The question here is which thickness of a film with (110) faces brings the density of states near the Fermi level of TiSi (Pnma) to 0.36 states/eV per atom within 0.01 states/eV per atom. It is answered with HSE06 calculations in the unnamed code. Before these calculations, the structures were relaxed with a different method, r2SCAN. The choice is limited to 4.7, 6.3, 7.9 and 9.5 Å, because runs were possible only at these settings.

The first run, at 6.3 Å, gives 0.43 states/eV per atom. Too high so far, and with only one run the direction is not known. A second run at 7.9 Å gives 0.37 states/eV per atom. This meets the target within the tolerance, which ended the search.